## Looking through crystals that contain carbon for the right Drude plasma energy

We have 13 crystals that contain carbon and want one whose Drude plasma energy is 4.34 eV, give or take 0.20 eV. The Drude plasma energy is calculated with the unnamed code at the r2SCAN level, one crystal at a time.

Earlier calculations provide the following values of the volume per atom for the candidates.

| candidate | structure | volume per atom (Å³) |
|---|---|---|
| Nb2GaC | R3m | 14.407 |
| HfNb2CN2 | P-3m1 | 11.275 |
| NbMoSiC | P3m1 | 13.196 |
| ReC2 | P6_3/mmc | 9.674 |
| Ti2AlC | R-3m | 13.926 |
| Ti2VC2N | I4mm | 9.503 |
| TaMo2CN2 | P3m1 | 10.439 |
| Ti2MoCN2 | I4mm | 9.887 |
| Ti2TaC3 | P-3m1 | 10.486 |
| ZrHfCN | P3m1 | 12.334 |
| HfTaWC3 | Imm2 | 11.208 |
| Zr2C | R-3m | 17.346 |
| TiTaCN | P4/mmm | 10.346 |

Among crystals that contain carbon, a larger volume per atom has mostly gone with a lower Drude plasma energy in earlier results, and this helps us decide what to try next.

We begin with Ti2MoCN2, which gives a Drude plasma energy of 6.25 eV. We are above the target, so we go to NbMoSiC, whose volume per atom is larger at 13.196 Å³. This gives 3.50 eV. A linear estimate from the last two results suggests a volume per atom of about 12.185 Å³. Among those left, ZrHfCN is nearest at 12.334 Å³. Its result is 4.47 eV. The result is near enough to 4.34 eV, and this crystal is the one we wanted.